Which crystal, of 9 crystals of space group P6/mmm, reaches a bulk modulus of 195.39 GPa, within 5.00 GPa? Candidates are calculated singly with PET-OMat-S in UPET.

The table lists the mean nearest-neighbour distance of each candidate, taken from earlier calculations.

```
candidate  mean nearest-neighbour distance (Å)
LaOs3Pb2                                 2.882
CaTiCo10                                 2.462
FeNiSn2                                  2.652
Ni6MoSi6                                 2.383
LaPd2Ge3                                 2.784
LaTiGa4                                  2.723
MgGa6Co6                                 2.505
NaAu2                                    2.820
ZrCo6Si6                                 2.372
```

Earlier results for crystals of space group P6/mmm suggest that a larger mean nearest-neighbour distance usually comes with a lower bulk modulus. The search uses this.

The search starts with LaPd2Ge3, which gives 94.90 GPa. The result falls short of the target, so a crystal with a smaller mean nearest-neighbour distance follows. Ni6MoSi6, with 2.383 Å, gives 193.73 GPa. That matches 195.39 GPa within the tolerance. The search stops after two runs.